Finding a crystal with a given net spin moment per atom among films that contain palladium

The goal is a net spin moment per atom of 0.486 μB, within 0.060 μB. The candidates are 13 films that contain palladium. We compute them one by one using PBE in Quantum ESPRESSO. We start from what earlier calculations give us. That is the density of states near the Fermi level of every candidate, listed below.

| candidate | crystal structure | film | DOS within 0.2 eV of the Fermi level (states/eV per atom) |
|---|---|---|---|
| FePd3(100) | Pmmn | 6.7 Å | 0.97 |
| FeCo2Pd(110) | P4mm | 3.7 Å | 1.01 |
| Fe3Co2Pd(100) | Cmmm | 8.0 Å | 0.90 |
| Co2Pd(110) | I4/mmm | 5.6 Å | 1.11 |
| MnCoNiPd(110) | Pmm2 | 6.5 Å | 0.95 |
| Ni3Pd2(001) | Immm | 20.3 Å | 1.71 |
| MnFeNiPd(100) | Ama2 | 8.6 Å | 0.78 |
| MnCoPd2(110) | Pmmm | 4.4 Å | 1.08 |
| Co6Pd(100) | C2/m | 8.4 Å | 1.07 |
| Ni5Pd(100) | C2/m | 18.6 Å | 1.77 |
| NiPd(10-10) | P-3m1 | 9.3 Å | 1.67 |
| NiPdPt2(110) | Pmmm | 6.7 Å | 1.79 |
| CoNiPd(11-20) | P3m1 | 3.9 Å | 1.44 |

Earlier results give us a hint for films that contain palladium. Those with a higher density of states near the Fermi level mostly have a smaller net spin moment per atom. We let this guide the choice.

1. The search begins with CoNiPd(11-20). Its net spin moment per atom is 1.057 μB.
2. That is too high. So we want a crystal whose density of states near the Fermi level is higher. We take NiPdPt2(110), with a density of states near the Fermi level of 1.79 states/eV per atom. It gives 0.493 μB.

This meets 0.486 μB within the tolerance. So the search has found its crystal.